**Crystals of space group R32: finding a match for a target transverse speed of sound**

Goal: find, among 9 crystals of space group R32, a crystal with a transverse speed of sound of 1.87 km/s, within 0.06 km/s. We run PBEsol in VASP 6.6.1 on one candidate at a time.

For guidance, this is the known mean atomic mass of each candidate:

| candidate | mean atomic mass (u) |
|---|---|
| Ni3S2 | 48 |
| W3PN2 | 102 |
| LiTa2AgO6 | 57 |
| ScInO3 | 42 |
| AlGaS3 | 39 |
| Ta3Al2W3 | 144 |
| Ta3C2N | 97 |
| Ti3W5 | 133 |
| YInO3 | 50 |

So to pick the next candidate, we lean on what earlier results show for crystals of space group R32: those with a higher mean atomic mass mostly have a lower transverse speed of sound.

We start with AlGaS3, and its transverse speed of sound comes out at 3.47 km/s.

Too high. Next is Ti3W5, whose mean atomic mass is higher at 133 u, and it gives 1.88 km/s.

That's within the tolerance of the target, so we have found our crystal.